We want the share of Cs replaced by Rb at which CsH (rock salt) has a density of 2.999 g/cm³, give or take 0.040 g/cm³. I used PBEsol in VASP to find it. At the moment the only settings I can compute are 0, 25, 50, 75 and 100 %.

The first run, at 50 %, gives 3.192 g/cm³. That is too high. One run doesn't show which way to go, so I made a second one at 0 %. It gives 3.623 g/cm³. The linear estimate from the last two runs is about 72 %. I used 75 %, the closest setting, and got 2.976 g/cm³. This one is within the tolerance. The search is finished.